## The shear modulus of crystals that contain tin: a targeted screening

Among 9 crystals that contain tin, we seek one whose shear modulus equals 62.6 GPa within 4.0 GPa, evaluating the candidates one after another with r2SCAN in the unnamed plane-wave code. The volume per atom of each candidate is known from earlier calculations and is listed in the following table.

\begin{tabular}{lr}
\hline
candidate & volume per atom (Å³) \\
\hline
Zr4Ni3PdSn4 (P-43m) & 19.7 \\
GeSnO4 (P-42\_1m) & 10.7 \\
ZnCu2SnSe2S2 (Fmm2) & 21.4 \\
SnSiO4 (P-42\_1m) & 9.8 \\
SnPb5O8 (P4\_22\_12) & 18.2 \\
BaZr2SnO6 (Pmm2) & 14.8 \\
SnO2 (P4\_2/mnm) & 12.1 \\
ZnCdSn2As2P2 (P1) & 25.4 \\
Ca2TiSnO6 (Pmm2) & 12.5 \\
\hline
\end{tabular}

Since earlier results for crystals that contain tin show a larger volume per atom mostly accompanying a lower shear modulus, the search among them relied on this tendency.

The search starts with SnO2, for which the shear modulus is 98.2 GPa.

With the result too high, the search moves to SnPb5O8, whose volume per atom of 18.2 Å³ is larger, and obtains 12.3 GPa.

A linear estimate from the last two results places the target near a volume per atom of 14.6 Å³, so we take BaZr2SnO6, the closest remaining candidate at 14.8 Å³, which yields 64.1 GPa.

The search thus ends with this crystal as the one that was sought.